**Finding the pressure that gives Ge2BiSbTe5 (R3m) a chosen mean nearest-neighbour distance**

The mean nearest-neighbour distance of Ge2BiSbTe5 (R3m) is to be brought to 2.955 Å, within 0.003 Å, by varying the pressure. Each run is a rev-vdW-DF2 calculation in Quantum ESPRESSO. Runs are possible only at the following settings: 0, 1.5, 3 and 6 GPa.

The first run, at 0 GPa, gives 2.972 Å. So far the value is too high, and pressure usually brings the atoms closer together. Hence the next run uses 1.5 GPa. Result: 2.954 Å. The result is close enough to 2.955 Å, and the search is complete after two runs.